Choice of biaxial strain in the (0001) plane for a target volume per atom of Ni3TeO6 (R3)

Target: a volume per atom of 10.19 Å³ for Ni3TeO6 (R3), within 0.01 Å³. The biaxial strain in the (0001) plane is varied, and each run is calculated with PBEsol in VASP 6.6.1. Only the settings -3, -2, -1 and 0 % are accessible to the calculations.

The first run, at −2 %, gives 10.00 Å³. The current value is too low, and stretching a crystal usually gives it more volume. The search therefore moves to −1 %, which yields 10.10 Å³. A straight line through the last two runs reaches the target at about −0.1 %. The nearest available setting, 0 %, gives 10.19 Å³. This lies within the tolerance, and the search is complete.

Summary of all runs in order of execution:

```
strain (%)  volume per atom (Å³)
−2                         10.00
−1                         10.10
0                          10.19
```